## Locating a chosen density among crystals that contain bismuth

Among 11 crystals that contain bismuth, we look for one whose density comes to 8.9 g/cm³, allowing 0.1 g/cm³. The density is obtained with PBE in the unnamed plane-wave code, candidate by candidate. For every candidate the mean atomic mass is known in advance. The values are given below.

| candidate | structure | mean atomic mass (u) |
|---|---|---|
| Bi2Te2O | P-3m1 | 137.83 |
| Ag3BiAs | P4/nmm | 121.50 |
| Bi2Cl | I4/mmm | 151.14 |
| Bi3F | Im-3m | 161.48 |
| B12Bi | Fm-3m | 26.05 |
| Be3BiAs | Pm-3m | 62.19 |
| BBi | zinc blende | 109.89 |
| Bi4Te | P6/mmm | 192.70 |
| BiTe | rock salt | 168.29 |
| BiTe | Pm | 168.29 |
| BiO5 | R-3m | 48.16 |

For crystals that contain bismuth, earlier results link a higher mean atomic mass to a higher density in most cases. The choice of the next candidate follows this rule.

Calculated first, BiTe (Pm) has a density of 6.6 g/cm³.

Since the value falls short of the target, the search moves to Bi4Te, whose mean atomic mass of 192.70 u is higher. Its result is 8.9 g/cm³.

Here the target of 8.9 g/cm³ is met, and the crystal in question has been found after two runs.